This search looked for the biaxial strain in the (001) plane at which Zr3HfO8 (Pmm2) had a band gap of 3.630 eV, within 0.030 eV. All runs used vdW-DF-cx in SIESTA. Structural relaxation had been carried out earlier with PBE, and the relaxed structures were used as given. Only the settings 0, +1, +2 and +3 % were accessible to the calculations.

The first run, at 0 %, gave 4.032 eV. The first result, obtained at the end of the available range, was too high. Only one direction was left to search, and +2 % was tried next. It gave 3.638 eV. This was close enough to the target, and we stopped the search at that point.